### Screening crystals that contain copper by mean nearest-neighbour distance

Which of 11 crystals that contain copper has a mean nearest-neighbour distance of 2.41 Å, within 0.03 Å? We calculate the mean nearest-neighbour distance with TPSS in VASP 6.6.1, one candidate at a time.

We already have the mean atomic mass for all candidates, as listed below.

```
candidate    structure  mean atomic mass (u)
NaCu3O2           R-3m                    41
CoCu2SnSe4          C2                    78
SrGaCuP2         I-4m2                    57
CuO           wurtzite                    40
AlGaCu2O4        P-3m1                    36
Al4CuPt3            R3                    95
Cu2AgAu3Sn2         Pm                   133
TaCu3S4          P-43m                    62
CuPF4             R-3m                    28
Co2Cu           P4/mmm                    60
CuScO2            R-3m                    35
```

Among crystals that contain copper, earlier results suggest that the mean nearest-neighbour distance is mostly larger when the mean atomic mass is higher. The search makes use of this trend. A first calculation for AlGaCu2O4 gives 1.90 Å. That is too low. Moving to a higher mean atomic mass, we take CoCu2SnSe4, whose mean atomic mass is 78 u. Its result is 2.43 Å. This crystal is the one we were looking for, so the search ends after two runs.